# Biaxial strain in the (0001) plane as a control of the minimum direct gap in MgCd2Te3 (P3m1)

The aim is the biaxial strain in the (0001) plane that brings the minimum direct gap of MgCd2Te3 (P3m1) to 0.97 eV within 0.01 eV. The calculations use WC in ABINIT 10.8.3. Structural relaxation had been carried out with PBEsol before the present calculations. Calculations are available only at -1, 0, +1 and +2 %.

We begin at +2 %, which gives 0.86 eV.

Starting from an extreme setting, the first run fell short of the target. With one side of the range excluded, 0 % was chosen next and gave 1.02 eV.

The linear estimate from the last two runs places the target near +0.6 %. We run at +1 %, the closest available setting, and obtain 0.97 eV.

This value falls within the tolerance, and no further runs are needed.